## Tuning the density of NiPdGe2 (Pmn2_1) by biaxial strain in the (001) plane

We look for the biaxial strain in the (001) plane at which the density of NiPdGe2 (Pmn2_1) reaches 8.442 g/cm³, within 0.004 g/cm³, using SevenNet-l3i5 in SevenNet. Runs can only be done at 0, +0.75, +1.5 and +2.25 %.

At 0 %, the first result is 8.523 g/cm³. So far the result is too high. Given that stretching a crystal usually lowers its density, +1.5 % is the natural next step, and it gives 8.472 g/cm³. From a straight line through the two latest results, the target should lie near +2.38 %. The closest setting, +2.25 %, gives 8.443 g/cm³. The target of 8.442 g/cm³ is thus met within the tolerance after three runs.